### MgGeO2 (Cmc2_1): search over strain along [010] under uniaxial stress for a target band gap

Calculations with LDA in CP2K were used to find the strain along [010] under uniaxial stress that brought the band gap of MgGeO2 (Cmc2_1) to 1.722 eV, within 0.004 eV. Structures used here came from an earlier relaxation with rev-vdW-DF2. Only the settings -0.75, 0, +0.75 and +1.5 % were available for runs.

Run 1 was made at 0 % and gave 1.668 eV. Since the value was too low and one run gave no direction, the next run was placed at -0.75 %. Result: 1.643 eV. The last two results, joined by a straight line, put the target near +1.62 %. The next run was at +1.5 %, the closest available, and gave 1.723 eV. That met the target within the tolerance. The search was closed after three runs.